# Which of the crystals that contain zinc has the wanted band gap

We are looking for a band gap of 2.157 eV, within 0.100 eV, among 12 crystals that contain zinc. The band gap is calculated for one crystal at a time, with LDA in SIESTA. The atomic positions and cell shapes were taken from a relaxation with PBE.

Each candidate's mean atomic mass is known in advance and listed here.

| candidate | mean atomic mass (u) |
|---|---|
| Zn3HgS4 (P3m1) | 65.6 |
| Zn5SeS4 (R3m) | 53.4 |
| MgZn3O4 (P3m1) | 35.6 |
| Zn2SiGeN4 (P2_1) | 35.9 |
| ZnAl4CdO8 (F-43m) | 29.6 |
| Ba2ZnMoO6 (Fm-3m) | 53.2 |
| ZnFeRuGe (I4/mmm) | 73.7 |
| Nb3ZnNi (I4mm) | 80.6 |
| Mn2ZnSe4 (spinel) | 70.2 |
| Zn3Pt3SnSb (Pmm2) | 127.7 |
| Mg2Zn3O5 (R-3m) | 32.5 |
| MgZnGa4O8 (F-43m) | 35.5 |

This trend holds for crystals that contain zinc in earlier results: a higher mean atomic mass mostly comes with a smaller band gap. It helps us decide which candidate to try.

The first candidate is MgZnGa4O8. Its band gap comes out as 2.586 eV. Since the result exceeds the target, the next candidate has a higher mean atomic mass. This is Zn5SeS4 (53.4 u), which gives 1.441 eV. A linear estimate from the last two results suggests a mean atomic mass of roughly 42.2 u. We take Zn2SiGeN4, whose mean atomic mass of 35.9 u is nearest, and get 2.473 eV. That's above the target. Next is Ba2ZnMoO6, whose mean atomic mass is higher at 53.2 u, and it gives 2.142 eV. So Ba2ZnMoO6 is our answer, with 2.142 eV. We reached it in four runs.